The question addressed here is the share of Hg replaced by Cu needed for the lattice parameter a of Hg4TeSe2S (Amm2) to reach 4.323 Å within 0.009 Å. It is answered by LDA calculations run in VASP. Calculations are available only at 0, 6.25, 12.5 and 25 %.

Beginning at 12.5 %, the calculation returns 4.239 Å.

Since the result is too low and its dependence on the setting is not yet known, a second run follows at 0 %. It yields 4.323 Å.

With this result inside the tolerance, the search is complete.